We search 10 crystals of space group Imm2 that contain carbon for a density of 9.161 g/cm³, within 0.300 g/cm³. Each candidate needs its own calculation. These use PBEsol in GPAW.

Each candidate comes with a known mean atomic mass. Here are the values.

| candidate | mean atomic mass (u) |
|---|---|
| Si5Ge3C2 | 38.23 |
| Hf2TiTaNbC5 | 73.88 |
| SiC3 | 16.03 |
| TaNbC2 | 74.47 |
| TiTaNbC3 | 59.63 |
| SnC3 | 38.69 |
| Si2Ge3C | 47.68 |
| SiGeC | 37.58 |
| GeC3 | 27.17 |
| Hf2Ta2WC5 | 96.28 |

Earlier data on crystals of space group Imm2 that contain carbon help here. In these, the density is mostly higher where the mean atomic mass is higher. This tells us which candidate to try. First comes Hf2TiTaNbC5. The calculated density is 10.868 g/cm³. This is too high. So we pick a crystal with a lower mean atomic mass: TiTaNbC3, with 59.63 u. It gives 9.298 g/cm³. The result is close enough to the target. This crystal is the answer.